Question: at what biaxial strain in the (0001) plane does the maximum zone-centre phonon frequency without LO shift of Ti (hcp) reach 214.1 cm⁻¹, within 1.0 cm⁻¹? I answered this with vdW-DF-C09 calculations in SIESTA 5.4.2. There are no runs outside -2.4, -1.6, -0.8 and 0 %, so intermediate settings cannot be checked.

A first run at -0.8 % yields 193.3 cm⁻¹. Below the target, and one run cannot tell which way to move. At 0 %: 192.9 cm⁻¹.

Since the last step went away from the target, a run at -1.6 % on the other side gives 201.4 cm⁻¹. Right direction, too short. Going further, to -2.4 %, gives 214.1 cm⁻¹. That is close enough to 214.1 cm⁻¹ to be within the tolerance, so no further runs are needed.